# Target Young's modulus in crystals that contain indium

Goal: a Young's modulus of 163.8 GPa, within 5.0 GPa, among 9 crystals that contain indium. Method PBEsol, program VASP 6.6.1, one crystal per run. Formation energy for each candidate, from earlier calculations:

```
candidate	structure	formation energy (eV/atom)
ZnInAgTe3	Cm	-0.27
Sc3In	Cu3Au type	-0.31
Al3In3SbAs4P	Cm	-0.27
Al3GaInAs5	Cm	-0.35
In2BiAs	P-4m2	-0.03
GaIn2Bi2P	I-4m2	0.02
AlInCO	P6_3mc	-0.67
AlInAs2	R3m	-0.29
In4BiSbP2	Pmm2	-0.04
```

Guide for the search: in earlier results for crystals that contain indium, Young's modulus mostly falls as formation energy rises, a higher formation energy going with a lower Young's modulus.

Run 1, ZnInAgTe3: Young's modulus 45.1 GPa. To bring the result up, AlInCO is calculated next, with a lower formation energy of -0.67 eV/atom. It gives 226.0 GPa. Too high, so the search moves to a higher formation energy. Al3GaInAs5, with -0.35 eV/atom, gives 94.0 GPa. After three runs, the search ends here. Judging by the results to date and the rule used to choose candidates, the formation energy of the wanted crystal should lie between -0.67 eV/atom and -0.35 eV/atom, but no remaining candidate has a formation energy in that interval. The nearest was AlInCO, with 226.0 GPa.